## Searching crystals that contain strontium for a target minimum direct gap

Here we go through 9 crystals that contain strontium, calculating the minimum direct gap of one at a time with revPBE in GPAW, until one reaches 4.1 eV within 0.1 eV. Structure relaxation had been done separately, with PBEsol.

For guidance, the table below gives the known mean atomic mass of each candidate.

```
candidate           structure  mean atomic mass (u)
SrTi2PbO6                P4mm                    49
SrSnO3       cubic perovskite                    51
SrTi2PbO6               Fm-3m                    49
BaSrZr2O6               I-42m                    50
BaSr2TiCrO8               R3m                    42
Sr2TiO4                I4/mmm                    41
BaSrZr2O6                 R3m                    50
SrZrO3                   P4mm                    45
SrHfO3       cubic perovskite                    63
```

In earlier results for crystals that contain strontium, a higher mean atomic mass usually came with a larger minimum direct gap. The search makes use of this. The first candidate is SrTi2PbO6 (P4mm), and its minimum direct gap comes out as 2.5 eV. Since the value is too low, we move to SrHfO3, which has a higher mean atomic mass (63 u). The result is 4.1 eV. This crystal is the one we were looking for.